Calculations with PET-MAD-S 1.6 in UPET 0.3.1 were used to find the share of Y replaced by Sc giving Y3AlGaN5 (Cm) a lattice parameter c of 7.554 Å, within 0.030 Å. No runs were possible between or beyond the listed settings, which were 0, 33.3, 66.7 and 100 %.

The first run, at 0 %, gave 8.078 Å.

After the first run at an extreme setting gave a value that was too high, the search was limited to settings on one side. The result for 66.7 % was 7.746 Å.

The step had helped but fell short, and a run further on at 100 % gave 7.566 Å.

This was close enough to 7.554 Å, and the search was closed after three runs.